My question here is which of 11 crystals that contain selenium reaches an effective electron mass of 0.053 mₑ, with a tolerance of 0.010 mₑ. I answered it by calculating candidates one after another with PBEsol in the unnamed plane-wave code. Earlier calculations provide the minimum direct gap of every candidate, and I collect them here.

| candidate | minimum direct gap (eV) |
|---|---|
| Cd3TeSeS (Imm2) | 0.4 |
| GaCuSiSe4 (I-4) | 1.4 |
| MgAu2SiSe3S (Cm) | 0.4 |
| MgCd5Se3S3 (P3m1) | 0.7 |
| Cd5TeSe4 (I-4m2) | 0.4 |
| Zn4CdTe4Se (Imm2) | 1.0 |
| NaLiCu2Se2 (Immm) | 0.8 |
| Mg2Cd3Te3Se2 (Cm) | 1.1 |
| Au2SeC2SN2 (Pm) | 2.2 |
| In4SeS3 (Pm) | 1.3 |
| MgZnSe2 (R-3m) | 0.6 |

Among crystals that contain selenium, a larger minimum direct gap has mostly gone together with a larger effective electron mass in earlier results, and I let this guide my choice. The search starts with MgCd5Se3S3. Its effective electron mass is 0.099 mₑ. Too high. The next choice is therefore Cd3TeSeS, with a smaller minimum direct gap of 0.4 eV. Its result is 0.057 mₑ. That matches the target of 0.053 mₑ, and the search among the crystals is complete.